For InTe (rock salt), we want a volume per atom of 28.4 Å³ (within 0.2 Å³) and ask which pressure gives it. Calculations with PBE in Quantum ESPRESSO were used to find out. The runs were limited to 0, 1.5, 3, 4.5 and 6 GPa, so no other settings were available to us.

The first run, at 0 GPa, gives 30.9 Å³.

Our current value is too high. From physics we expect that pressure lowers the volume per atom. Following that, we chose 3 GPa, and it gave 29.0 Å³.

The linear estimate from the last two runs is about 3.9 GPa. We used 4.5 GPa, the nearest available setting, which gives 28.3 Å³.

This meets the target of 28.4 Å³ within the tolerance, which ends the search.

All of the runs described so far are summarised in the table below, in the order in which they were made.

| pressure (GPa) | volume per atom (Å³) |
|---|---|
| 0 | 30.9 |
| 3 | 29.0 |
| 4.5 | 28.3 |